Our question: among 10 films with (10-10) faces that contain nitrogen, which one has an electron affinity of 2.85 eV, to within 0.10 eV? Each candidate is calculated separately with r2SCAN in VASP 6.6.1. Before these calculations, the crystal structures had been relaxed with a different method, PBEsol. The following table collects the band gap of each candidate from earlier calculations.

| candidate | crystal structure | film | band gap (eV) |
|---|---|---|---|
| GaIn3N4(10-10) | – | 12 Å, Ga at the surface | 0.5 |
| GaN(10-10) | wurtzite | 8.3 Å | 2.0 |
| InN(10-10) | – | 12 Å, In at the surface | 0.4 |
| Sc2InN3(10-10) | P-3m1 | 8.4 Å | 0.4 |
| BN(10-10) | wurtzite | 11.0 Å | 4.4 |
| Al2BN3(10-10) | – | 8 Å, B at the surface | 3.7 |
| AlN(10-10) | – | 8 Å, Al at the surface | 3.1 |
| Al2InN3(10-10) | – | 8 Å, In at the surface | 0.8 |
| Sc5AlN6(10-10) | P31m | 5.4 Å | 1.2 |
| ScAl2N3(10-10) | – | 8 Å, Sc at the surface | 2.0 |

When we look at earlier results for films with (10-10) faces that contain nitrogen, a larger band gap tends to go with a smaller electron affinity. That gives us a sensible way to choose.

1. To begin, we take InN(10-10), which gives 4.90 eV.
2. We are above the target, so we go to AlN(10-10), whose band gap of 3.1 eV is larger. This gives 2.79 eV.

We are now close enough to the target of 2.85 eV, and this crystal is the one we wanted.